We looked for the share of Zn replaced by Mg that brings the bulk modulus of ZnTe (zinc blende) to 46.84 GPa, with a tolerance of 0.70 GPa, using PBEsol in VASP 6.6.1. The runs were limited to 0, 25, 50, 75 and 100 %, so no other settings were available to us.

The first run, at 0 %, gives 50.99 GPa. The value from the first run, at the extreme setting, was too high. With only one direction left to go, we moved on to 50 %. This run gave 42.31 GPa. A linear estimate based on the last two runs gives about 24 %. We ran 25 %, as close to that as possible, and obtained 46.99 GPa. This meets the target of 46.84 GPa within the tolerance, which ends the search.

All of the runs described so far are summarised in the table below, in the order in which they were made.

```
share replaced (%)  bulk modulus (GPa)
0                                50.99
50                               42.31
25                               46.99
```